The aim here is to find the biaxial strain in the (010) plane at which the in-plane stress of Fe3Co8Pd (P2/m) comes to −5.6 GPa, within 0.5 GPa. Each step is a PBEsol calculation run in VASP 6.6.1. Calculations are available only at -2, -1, +1 and +2 %, so the answer has to be one of these settings.

A first calculation at +1 % yields 2.2 GPa.

−2 % is the next choice: the value is too high, and more stretching needs more tensile stress. It yields −5.6 GPa.

The result is therefore acceptable and no further runs are needed.